## PdO (P4_2/mmc): finding the pressure that gives the wanted Debye temperature

This page records a search for the pressure that brings the Debye temperature of PdO (P4_2/mmc) to 292.5 K (tolerance 2.0 K), using PBEsol in VASP 6.6.1. The only settings available for runs are 0, 5, 10 and 15 GPa.

First run: 0 GPa, result 303.7 K.
Since the starting setting was already an extreme one and the result was too high, I could only move in one direction. The next run, with 10 GPa, gives 280.6 K.
From a linear estimate over the last two runs, the target should be near 4.8 GPa. The nearest setting I can use is 5 GPa: 293.2 K.
This meets the target of 292.5 K within the tolerance, and I stopped after three runs.